Aim of these runs: find the pressure at which the lattice parameter c of MoN2 (P6_3/mmc) comes to 7.7128 Å within 0.0030 Å. Method: PBEsol, program: VASP 6.6.1. I can only run the calculations at 0, 5, 10, 15 and 20 GPa.

The first setting I try is 10 GPa. Result: 7.6759 Å.

The value so far is too low. Since pressure usually shortens the lattice parameters, I moved to 0 GPa, which gives 7.7117 Å. The result matches the target of 7.7128 Å closely enough, so I end the search.